## Picking out a crystal with the right change in volume per atom from platinum-doped crystals that contain palladium

Which of these 8 platinum-doped crystals that contain palladium has a change in volume per atom of -0.118 %, to within 0.006 %? To find out, we calculate the change in volume per atom for one candidate at a time, using MACE-MPA-0 in MACE 0.3.16.

Earlier calculations give us the distance to the site's neighbours of every candidate. These values are collected in the following table.

```json
[
  {"candidate": "Pd", "crystal structure": "fcc", "defect": "Pt-doped, cell of 27 atoms", "mean distance to neighbours (Å)": 2.7974},
  {"candidate": "AlPd", "crystal structure": "CsCl type", "defect": "Pt-doped, cell of 32 atoms", "mean distance to neighbours (Å)": 2.6490},
  {"candidate": "BaPd2", "crystal structure": "cubic Laves", "defect": "Pt-doped, cell of 24 atoms", "mean distance to neighbours (Å)": 2.8637},
  {"candidate": "LiPd2Sn", "crystal structure": "Heusler", "defect": "Pt-doped, cell of 32 atoms", "mean distance to neighbours (Å)": 2.7448},
  {"candidate": "CaPdBr6", "crystal structure": "R-3", "defect": "Pt-doped, cell of 32 atoms", "mean distance to neighbours (Å)": 2.5071},
  {"candidate": "AgPd2Sn", "crystal structure": "P4/mmm", "defect": "Pt-doped, cell of 32 atoms", "mean distance to neighbours (Å)": 2.8754},
  {"candidate": "HfPd2", "crystal structure": "I4/mmm", "defect": "Pt-doped, cell of 27 atoms", "mean distance to neighbours (Å)": 2.8615},
  {"candidate": "PdSbTe", "crystal structure": "P2_13", "defect": "Pt-doped, cell of 24 atoms", "mean distance to neighbours (Å)": 2.7431}
]
```

When we choose among the candidates, a pattern from earlier results helps. In platinum-doped crystals that contain palladium, those with a larger distance to the site's neighbours mostly have a smaller change in volume per atom. Our first choice is Pt-doped PdSbTe, and the calculation gives -0.057 %. Since the value exceeds the target, the next candidate should have a larger distance to the site's neighbours. The calculation for Pt-doped BaPd2, whose distance to the site's neighbours is 2.8637 Å, gives -0.144 %. A straight line through the last two results puts the target at a distance to the site's neighbours of about 2.8277 Å. Of the candidates left, Pt-doped Pd comes nearest, with 2.7974 Å, and it gives -0.119 %. Because this result is within the tolerance, this crystal is the one we were looking for.